# Crystals of space group R32 screened for a given maximum instantaneous d-shell moment

Calculations with PBEsol+DMFT in w2dynamics 1.1.5 on the bands of Quantum ESPRESSO 7.5 were run one candidate at a time to find which of 10 crystals of space group R32 had a maximum instantaneous d-shell moment of 1.72 μB, within 0.01 μB. Structural relaxation had been carried out earlier with r2SCAN, and the relaxed structures were used as given. The calculations assume a paramagnet at 600 K.

We started from the maximum lasting d-shell moment of the candidates, which earlier calculations had already provided, as given below.

```
candidate  max. lasting moment of a d shell (μB)
Ba6Pd5O15                                   1.66
Mo3PC2                                      0.08
TiAl5                                       0.36
Al2Ru3Mo3                                   0.12
Nb3Al2Mo3                                   0.12
Ba6Ni5O15                                   1.92
Al5Mo                                       0.07
ZrFe2PbO6                                   4.67
InPd5                                       0.04
TaMo2N3                                     0.15
```

Earlier results for crystals of space group R32 showed that those with a larger maximum lasting d-shell moment mostly had a larger maximum instantaneous d-shell moment, and this guided the choice of candidates.

Nb3Al2Mo3 was taken first, and its maximum instantaneous d-shell moment came out at 1.77 μB. The result was above the target, and we moved to a smaller maximum lasting d-shell moment with InPd5 (0.04 μB), which gave 0.69 μB. With the result too low, we chose Mo3PC2, whose maximum lasting d-shell moment of 0.08 μB was larger. Its calculation gave 1.72 μB. That result matched 1.72 μB within the tolerance, so the search stopped after three runs.